Using MACE-MPA-0 in MACE, I searched for the biaxial strain in the (110) plane at which BP (zinc blende) has a volume per atom of 11.586 Å³, to within 0.040 Å³. The available runs cover -2.4, -1.2, 0, +1.2 and +2.4 % and nothing in between.

At -2.4 % the result is 11.186 Å³. At this point the value was too low, and it is known that stretching a crystal usually gives it more volume. Following that, I tried -1.2 %, which gave 11.393 Å³. Drawing a straight line through the last two results puts the target at about -0.1 %. At 0 %, the nearest setting I can use, the result is 11.609 Å³. That is within the tolerance, so I ended the search here after three runs.